Calculations with PBE in VASP are used to determine the share of As replaced by P at which the lattice parameter c of Al4SbAs3 (Amm2) equals 11.5881 Å, within a tolerance of 0.0200 Å. The setup permits calculations at 0, 33.3, 66.7 and 100 %, and no other values can be chosen.

The first run, at 66.7 %, gives 11.4896 Å. This lies below the target. A second run at 100 % is needed to establish the direction, and it gives 11.3703 Å.

A straight line through the last two runs reaches the target at about 39 %. The nearest available setting is 33.3 %, which gives 11.6002 Å. This result lies within the tolerance of the target, and the search ends here.